## Matching a wanted mean nearest-neighbour distance within crystals of three elements

Search over 10 crystals of three elements for a mean nearest-neighbour distance of 2.72 Å, within 0.01 Å. One PET-OMat-S calculation per candidate, run in UPET. The table lists the mean atomic mass, known beforehand, for each candidate.

| candidate | structure | mean atomic mass (u) |
|---|---|---|
| CuPtGe2 | Pnnm | 101 |
| InCu2Ag | P-6m2 | 87 |
| Lu2GeTe | I-42d | 138 |
| FeMoGe2 | P2_1 | 74 |
| ZnFeNi2 | Pmmm | 60 |
| NiIrGe2 | P2_1/m | 99 |
| MgCd2S3 | I-4m2 | 58 |
| CdNiBi8 | C222 | 184 |
| RuMo3Si4 | P-6m2 | 63 |
| Cd8Te3Se5 | P3m1 | 105 |

Earlier results for crystals of three elements show that those with a higher mean atomic mass mostly have a larger mean nearest-neighbour distance. This guides the choice of the next candidate. The search starts at Lu2GeTe, which gives a mean nearest-neighbour distance of 2.79 Å. The result is too high. Moving to a lower mean atomic mass, Cd8Te3Se5 at 105 u gives 2.73 Å. That is within the tolerance around the target of 2.72 Å, so this crystal is the answer. The search took two runs.